## Searching crystals of space group P-4m2 for a crystal of given mean nearest-neighbour distance

Out of 11 crystals of space group P-4m2, which has a mean nearest-neighbour distance of 2.5258 Å, within 0.0200 Å? I computed candidates one after another with PBEsol in Quantum ESPRESSO 7.5. The table gives the mean atomic mass, known beforehand for all candidates.

| candidate | mean atomic mass (u) |
|---|---|
| AlGaIn2As4 | 78.3 |
| ZrTiSe4 | 75.8 |
| Be2SeS | 32.3 |
| Zr3HfS8 | 59.1 |
| ZrTiS4 | 44.6 |
| Al2AsP | 40.0 |
| ZrTiO4 | 33.8 |
| Hf2Ni2SiGe | 95.8 |
| SiGeSn2 | 84.5 |
| Ga2PN | 46.1 |
| Na2MgZnAs2 | 47.6 |

Among crystals of space group P-4m2, those with a higher mean atomic mass have mostly had a larger mean nearest-neighbour distance in earlier results. That guides which candidate to try. SiGeSn2 goes first and gives a mean nearest-neighbour distance of 2.6160 Å. Since the value is too high, the next candidate is AlGaIn2As4, whose mean atomic mass is lower (78.3 u). Result: 2.5116 Å. This crystal fits, so the search stops.